Our task is to locate the pressure that brings the lattice parameter c of AlB2N3 (Fmm2) to 14.3391 Å, within 0.0020 Å, by means of rev-vdW-DF2 calculations in VASP. Runs may be carried out at 0, 0.5, 1 and 1.5 GPa, and at no other settings.

At 1.5 GPa, the initial run gives 14.3077 Å.

As the value found so far is too low and pressure usually shortens the lattice parameters, the search continues with 0.5 GPa. The result at this setting is 14.3281 Å.

A straight line through the last two runs reaches the target at about -0.04 GPa. The nearest available setting is 0 GPa, which gives 14.3389 Å.

This value is close enough to 14.3391 Å, and the search is complete after three runs.